The question here is at which number of layers the minimum direct gap of GaInSeS (P3m1) reaches 0.884 eV, within 0.020 eV, and we answer it with PBE+D3(BJ) calculations in VASP. We're limited here, because the only settings available for a run are 1, 2, 3 and 4 layers.

The first run is at 2 layers, and it comes out at 1.216 eV. We're too high, and we need a second point to see the trend, so we run at 3 layers. The result is 1.019 eV. The step was in the right direction but too small. At 4 layers, further on, we get 0.897 eV. That result is within the tolerance, and the search ends.